We are looking for an electron affinity of 5.21 eV, within 0.06 eV, among 11 sheets that contain selenium. The electron affinity is calculated for one crystal at a time, with PBE in CP2K. The atomic positions and cell shapes were taken from a relaxation with PBE+D3(BJ). The table below lists the band gap of each candidate, known from earlier calculations.

| candidate | form | band gap (eV) |
|---|---|---|
| HfSn2Se6 | 2 layers | 0.3 |
| VPt2Se6 | 2 layers | 0.2 |
| WMoSe4 | single layer | 1.5 |
| ZrHfSe4 | 2 layers | 0.3 |
| ZrHf2SeS5 | single layer | 1.0 |
| MoSe2 | single layer | 1.6 |
| ZrHf3Se4S4 | single layer | 0.7 |
| PtSnSe4 | single layer | 0.9 |
| WSe2 | 4 layers | 1.0 |
| Re3Te2Se2Br | single layer | 0.8 |
| HfPt2Se6 | 2 layers | 0.6 |

For sheets that contain selenium, earlier results show the band gap and the electron affinity mostly moving in opposite directions, so a larger band gap suggests a smaller electron affinity. That guides our choice.

We start with Re3Te2Se2Br, which gives 5.02 eV.

This is too low, so a crystal with a smaller band gap is chosen next: ZrHf3Se4S4, with a band gap of 0.7 eV. It gives 5.18 eV.

This crystal meets the target, and we have found it after two runs.